The search varies the pressure until the density of states near the Fermi level of KPrH2 (P-3m1) matches 1.846 states/eV per atom within 0.005 states/eV per atom, using PBEsol in VASP. Only the settings 0, 1.5, 3 and 4.5 GPa are available for this search.

The search begins at 0 GPa, which yields 1.917 states/eV per atom. The first result, from a setting at the end of the range, lies above the target. The remaining settings all lie on one side, and the search picks 3 GPa from them. This run returns 1.845 states/eV per atom. This meets the target of 1.846 states/eV per atom within the tolerance, so no further run follows. An interpolation between the runs puts the exact value of 1.846 states/eV per atom near 2.96 GPa.